Calculations with PBE+D3(BJ), run in GPAW 26.7.0, are used to find the strain along [1-100] under uniaxial stress that brings the minimum direct gap of W2Se3S (P3m1) to 1.397 eV, allowing 0.004 eV either way. Only certain settings are open to the calculations here, namely -1.5, -1, -0.5 and 0 %.

The first run, at −1 %, gives 1.371 eV. The result lies below the target. To learn which way to move, we need a second point, so the next run is at −0.5 %. It comes out at 1.343 eV. A straight line through the last two runs reaches the target at about −1.46 %. The nearest available setting is −1.5 %, which gives 1.398 eV. The result is within the tolerance, so the search finishes after three runs.

Below, the runs are listed one by one, in the same order as they were performed.

```
strain (%),minimum direct gap (eV)
-1,1.371
-0.5,1.343
-1.5,1.398
```